### A wanted effective hole mass among single layers

The search is among 13 single layers. The target is an effective hole mass of 0.62 mₑ, within 0.10 mₑ. Calculations are made singly, with rev-vdW-DF2 in VASP. Earlier work provides band gap for each candidate, as listed in the following table.

| candidate | band gap (eV) |
|---|---|
| Cr3InCl4O4 | 0.97 |
| MgSnO2 | 1.91 |
| CrCl3 | 1.77 |
| V2Sn3O8 | 2.19 |
| As3H5O10 | 3.30 |
| WMoS4 | 1.77 |
| GeH | 1.04 |
| Zr2Se3S | 0.47 |
| HfPtSe2S2 | 0.52 |
| As4Te3S3 | 0.95 |
| BiSb5Te7Se2 | 0.61 |
| In2SbCl | 0.92 |
| Sb4Se3S3 | 0.99 |

Among single layers, a larger band gap has mostly been found together with a larger effective hole mass. The choice of candidates is guided by this.

The first candidate is Zr2Se3S. Its effective hole mass comes out as 0.19 mₑ.

Too low a value is found. Next comes In2SbCl, whose band gap is larger, at 0.92 eV. The result is 2.20 mₑ.

The last two results are joined by a straight line. It meets the target near a band gap of 0.57 eV. So BiSb5Te7Se2 is taken, at 0.61 eV, and gives 0.35 mₑ.

Among the untried candidates, none has a band gap between 0.61 eV and 0.92 eV. This interval is where the wanted crystal is expected, given the results so far and the search rule. The search is therefore ended without a hit. The closest value was 0.35 mₑ, for BiSb5Te7Se2.